Which of 10 crystals with the zinc-blende structure has a density of 5.81 g/cm³, within 0.20 g/cm³? The density is calculated for one candidate at a time with PBEsol in VASP 6.6.1.

Each candidate's mean atomic mass, known in advance, is given below.

```json
[
  {"candidate": "CrGe", "mean atomic mass (u)": 62},
  {"candidate": "MgTe", "mean atomic mass (u)": 76},
  {"candidate": "KC", "mean atomic mass (u)": 26},
  {"candidate": "MoC", "mean atomic mass (u)": 54},
  {"candidate": "VN", "mean atomic mass (u)": 32},
  {"candidate": "NiSe", "mean atomic mass (u)": 69},
  {"candidate": "WN", "mean atomic mass (u)": 99},
  {"candidate": "LiI", "mean atomic mass (u)": 67},
  {"candidate": "HgSe", "mean atomic mass (u)": 140},
  {"candidate": "BiAs", "mean atomic mass (u)": 142}
]
```

The choice is guided by earlier results for crystals with the zinc-blende structure, in which the density is mostly higher where the mean atomic mass is higher.

For WN, the first candidate, the density comes out as 13.26 g/cm³.

Too high, so the search turns to a lower mean atomic mass, choosing KC (26 u), which gives 1.28 g/cm³.

The last two results, joined by a straight line, point to a mean atomic mass near 54 u. Among those left, MoC at 54 u is closest, and it gives 7.15 g/cm³.

To lower the result, VN, with a lower mean atomic mass of 32 u, is calculated next: 5.11 g/cm³.

The results so far and the search rule place the sought crystal at a mean atomic mass between 32 u and 54 u, but none of the remaining candidates falls in this range. The closest result, 5.11 g/cm³, was obtained for VN.